Among 9 crystals of space group P3m1 that contain arsenic, a crystal with a longitudinal speed of sound of 4.621 km/s (tolerance 0.060 km/s) is sought. Each candidate is calculated separately with r2SCAN in the unnamed code.

Each candidate is listed with its mean atomic mass, which does not need to be calculated.

```
candidate   mean atomic mass (u)
In6SbAs5                      99
TaWMoAs3                     114
Ga6SbAs5                      76
GaInAs2                       84
Ga2AsP                        61
Al6SbAs5                      55
Al2InBiAs2                    88
AlIn2AsP2                     66
In6Sb3As2P                   103
```

Selection rule, valid for crystals of space group P3m1 that contain arsenic: a higher mean atomic mass mostly indicates a lower longitudinal speed of sound, according to earlier results.

Starting with Al2InBiAs2, the calculation yields a longitudinal speed of sound of 4.086 km/s. The value is too low. AlIn2AsP2, with its lower mean atomic mass of 66 u, is calculated next and yields 5.209 km/s. A straight line through the last two results puts the target at a mean atomic mass of about 78 u. Of the remaining candidates, Ga6SbAs5 (76 u) comes nearest. It gives 4.836 km/s. Joining the last two results by a straight line gives a mean atomic mass of about 82 u for the target. The closest candidate left is GaInAs2, at 84 u, which yields 4.456 km/s. Outcome: no match. Expected range of mean atomic mass, derived from the results so far and the search rule: 76 u to 84 u. Untried candidates within this range: none. Closest computed value: 4.456 km/s, for GaInAs2. Runs performed: four runs.